Picking out one of the crystals of space group P4/nmm by its mean nearest-neighbour distance

We are looking for a crystal among 11 crystals of space group P4/nmm whose mean nearest-neighbour distance is 1.96 Å to within 0.04 Å. The mean nearest-neighbour distance is calculated for one candidate after another, using PET-MAD-S 1.6 in UPET 0.3.1. Here are the candidates with their mean atomic mass, which is known in advance.

| candidate | mean atomic mass (u) |
|---|---|
| BaHI | 88.4 |
| BaLiTeF | 72.7 |
| SrCdSbF | 85.2 |
| YInN2 | 57.9 |
| SrSiN2 | 35.9 |
| LaGaRu | 103.2 |
| ReMoO6 | 47.3 |
| SrZnNF | 46.5 |
| NaMgSb | 56.4 |
| VCr | 51.5 |
| ZnAu | 131.2 |

Among crystals of space group P4/nmm, earlier results show that the mean nearest-neighbour distance is mostly larger when the mean atomic mass is higher. This guided which candidate we tried.

First we calculate VCr, which gives 2.49 Å.

We need to bring the value down, so the next crystal should have a lower mean atomic mass. We pick SrSiN2 (35.9 u) and get 1.98 Å.

That matches the target of 1.96 Å, and so this crystal is the one sought. The search took two runs in total.